Our aim is to find the pressure at which HfCo2Si2 (I4/mmm) has a density of 9.203 g/cm³, within 0.030 g/cm³. To this end we carry out a series of PBEsol calculations in VASP. We should keep in mind that runs are possible only at 0, 4, 8, 12 and 16 GPa.

We begin at 0 GPa, where the calculation yields 9.034 g/cm³.

To correct a value that is too low, we use the fact that pressure raises the density. It points to 8 GPa as the next setting, for which we find 9.364 g/cm³.

By a linear estimate from the last two runs, the target should lie at about 4.1 GPa. The run at 4 GPa, the nearest setting available, gives 9.204 g/cm³.

Since this is within the tolerance of the target, the search ends at this point.